This search looks for the biaxial strain in the (001) plane that gives TiNbVO6 (Cm) an in-plane stress of −6.17 GPa, within 0.60 GPa. All runs use MACE-MPA-0 in MACE 0.3.16. Calculations can be done for -3, -1.5, +1.5 and +3 % and for no other settings.

At +3 %, the first calculation gives 6.71 GPa. Current value: too high. Since more stretching needs more tensile stress, the search moves toward −1.5 %. The run at −1.5 % gives −3.28 GPa. A straight line through the last two runs reaches the target at about −2.8 %. The nearest available setting is −3 %. It gives −6.26 GPa. This lies within the tolerance. The search ends.